Goal: a density of 5.734 g/cm³ (within 0.007 g/cm³) for Zn3AlInO6 (R3m), to be reached by adjusting the biaxial strain in the (0001) plane. All runs used PBEsol in Quantum ESPRESSO 7.5. Settings available for the runs: -1, -0.5, 0, +0.5 and +1 %. Nothing in between could be run.

The first run, at +0.5 %, gave 5.694 g/cm³. Since the value was too low and stretching a crystal usually lowers its density, the setting was moved to −0.5 %. That run gave 5.760 g/cm³. A linear estimate placed the target at about −0.11 %. The run was made at 0 % instead, as the nearest possible setting, and gave 5.731 g/cm³. That met the target within the tolerance. The search was closed after three runs.